### Worked problem: a target band gap among crystals that contain gallium

Sought is a crystal among 12 crystals that contain gallium whose band gap lies within 0.1 eV of 1.1 eV. Calculations use PBEsol in SIESTA, one candidate after another. The crystal structures were relaxed beforehand with another method, r2SCAN.

The table gives the known mean atomic mass of the candidates:

| candidate | structure | mean atomic mass (u) |
|---|---|---|
| Mg4Ga2Ag2Se7S | Pm | 64.83 |
| Ga3AlAs4 | P3m1 | 66.98 |
| AlGaIn2O6 | P-6m2 | 42.23 |
| Ga7As6P | R3m | 69.18 |
| Al2Ga4As3P3 | P3m1 | 54.21 |
| Ga3AlN4 | R3m | 36.52 |
| Al4Ga2In2As5N3 | Pm | 55.85 |
| Ga4In3Sb7 | R3m | 105.41 |
| SrCaGaSbO6 | I-4 | 41.52 |
| LiGaMo2O8 | P-1 | 33.05 |
| LaGa2Co | Cmcm | 84.32 |
| Mg2GaAgS4 | Pmn2_1 | 44.31 |

To choose the next candidate, use the trend seen earlier for crystals that contain gallium: those with a higher mean atomic mass mostly have a smaller band gap. Candidate one, Ga7As6P, has a band gap of 0.6 eV. Below the target: a lower mean atomic mass is needed, and Al2Ga4As3P3, at 54.21 u, gives 1.1 eV. Match found. The search is complete after two runs.